## Finding a crystal with a given maximum gap near the Fermi level among indium-doped crystals that contain sulfur

Which of 10 indium-doped crystals that contain sulfur has a maximum gap near the Fermi level of 1.5 eV, within 0.1 eV? The maximum gap near the Fermi level is calculated for one candidate at a time with PBEsol in GPAW.

Known changes in volume per atom from earlier calculations, one per candidate:

| candidate | crystal structure | defect | change in volume (%) |
|---|---|---|---|
| Ga2HgS4 | I-4 | In-doped, cell of 35 atoms | 1.4 |
| Zn2CdS3 | P3m1 | In-doped, cell of 36 atoms | 1.0 |
| HfSnS4 | Imma | In-doped, cell of 24 atoms | 0.1 |
| TiSn3S8 | R-3m | In-doped, cell of 24 atoms | −0.1 |
| SnSeS | I4_1md | In-doped, cell of 24 atoms | −0.6 |
| MgCdTeS | R3m | In-doped, cell of 28 atoms | 1.2 |
| Cd6SeS5 | Cm | In-doped, cell of 36 atoms | 1.0 |
| CdS | Imm2 | In-doped, −1% biaxial strain in the (110) plane, cell of 32 atoms | 0.8 |
| MgZn2CdS4 | Amm2 | In-doped, cell of 32 atoms | 1.8 |
| MgCdS2 | P3m1 | In-doped, cell of 36 atoms | 1.1 |

The choice follows a trend from earlier results for indium-doped crystals that contain sulfur: where the change in volume per atom is larger, the maximum gap near the Fermi level is mostly larger as well.

We begin with In-doped Cd6SeS5. Its maximum gap near the Fermi level comes out as 0.9 eV.

The value is too low. Moving to a larger change in volume per atom, we take In-doped MgZn2CdS4, whose change in volume per atom is 1.8 %, and obtain 1.5 eV.

This crystal is the one that was looked for, so the search ends after two runs.